We look for a crystal among 9 crystals that contain carbon with a bulk modulus of 142.93 GPa, to within 8.00 GPa. Each run covers one candidate, with PBEsol in VASP 6.6.1.

Known volume per atom of the candidates, from earlier calculations:

```
candidate	volume per atom (Å³)
Zr2NbCN2 (P3m1)	11.6
Si2CSO (Cc)	15.7
HfC (P6_3/mmc)	14.5
TiNbC2 (P-6m2)	12.4
LaNi2B2C (I4/mmm)	11.4
Si5C (Imm2)	16.2
Y3PbC (Pm-3m)	22.9
Lu2C (R-3m)	20.0
Zr2TaC3 (I4/mmm)	12.1
```

Earlier results show that for crystals that contain carbon the volume per atom and the bulk modulus mostly move in opposite directions: a larger volume per atom, a lower bulk modulus. The choice follows this rule. The first candidate is Si2CSO, with a bulk modulus of 58.32 GPa. The result is below the target, so the next candidate has a smaller volume per atom. Zr2NbCN2, at 11.6 Å³, gives 277.75 GPa. A straight line through the last two results meets the target at a volume per atom of about 14.1 Å³, so we calculate HfC, the nearest remaining at 14.5 Å³, and get 199.54 GPa. With all three runs done, the search has not reached its target of 142.93 GPa. The volume per atom sought should fall between 14.5 Å³ and 15.7 Å³, as the results and the search rule indicate, but the untried candidates all lie outside that range. The closest value, 199.54 GPa, belongs to HfC.